# Finding the biaxial strain in the (0001) plane that gives Ag6TeSe5 (P3m1) its wanted density

Which biaxial strain in the (0001) plane gives Ag6TeSe5 (P3m1) a density of 6.32 g/cm³, within 0.02 g/cm³, is the question here, and calculations with PBE in VASP 6.6.1 settle it. Only the settings -4.5, -3, -1.5 and 0 % enter the calculations, so the answer must come from among them.

Starting at 0 %, we find 6.01 g/cm³. The search now has a value that is too low. Because stretching a crystal usually lowers its density, it turns to −1.5 %, and this run produces 6.13 g/cm³.

The linear estimate from the last two runs points to about −3.9 %. We run the nearest available setting, −4.5 %, and obtain 6.36 g/cm³. Since the runs at −4.5 % and −1.5 % bracket the target, we try −3 %, which lies between them, and obtain 6.25 g/cm³. Between the adjacent settings −4.5 % and −3 %, the result passes through 6.32 g/cm³, but neither setting comes within the tolerance. Of the two, −4.5 % lies closer, giving 6.36 g/cm³. Interpolating linearly, the target corresponds to roughly −4.0 %.